The bulk modulus of crystals that contain indium and the choice of a candidate

Here the task is to find, among 12 crystals that contain indium, a crystal with a bulk modulus of 198.0 GPa, within 6.0 GPa. The bulk modulus is calculated in the unnamed plane-wave code with PBEsol, candidate by candidate. The formation energy of every candidate is known from previous calculations and is collected in the following table.

```
candidate           formation energy (eV/atom)
CrIn2TeO8 (Cmmm)                         -1.47
GaIn2Bi3 (I-4m2)                          0.06
YSc3InN5 (R3m)                           -1.53
ScInO3 (R-3c)                            -2.49
InAs (NiAs type)                         -0.02
AlGa2InSb2AsP (Cm)                       -0.19
Ga2InSbAs2 (P3m1)                        -0.14
In2Ni2SnSb (P-4m2)                       -0.19
InAuTe2 (I-42d)                          -0.17
ZrInN2 (P4/mmm)                          -0.70
In3Ni2Cu (Cmmm)                          -0.17
InBP2 (R3m)                               0.14
```

Earlier results for crystals that contain indium show that those with a higher formation energy mostly have a lower bulk modulus. This relation guides the choice among the candidates. The first candidate is InBP2, whose bulk modulus comes out as 86.4 GPa. The result is too low. The next candidate therefore has a lower formation energy: CrIn2TeO8, at -1.47 eV/atom, which gives 179.6 GPa. A straight line through the last two results suggests a formation energy near -1.79 eV/atom. YSc3InN5, at -1.53 eV/atom, is the nearest remaining candidate and yields 195.6 GPa. The value matches 198.0 GPa within the tolerance, so this is the crystal sought.